The goal is a formation energy of -1.2810 eV/atom for Ta5VN6 (P-6), give or take 0.0020 eV/atom. The question is what share of Ta replaced by Nb gets there. We use SCAN calculations in VASP to find out. Runs were possible at a fixed set of settings only. These were 0, 20, 60, 80 and 100 %.

At 80 %, the calculation gives -1.3049 eV/atom. This falls short of the target. A single run cannot show the trend, so we test 100 %. It gives -1.3148 eV/atom. Fitting a straight line to the last two runs gives about 32 %. So the next run is at 20 %. It gives -1.2880 eV/atom. The change helped but fell short. A run further along, at 0 %, gives -1.2809 eV/atom. The value is within the tolerance. No further runs are needed.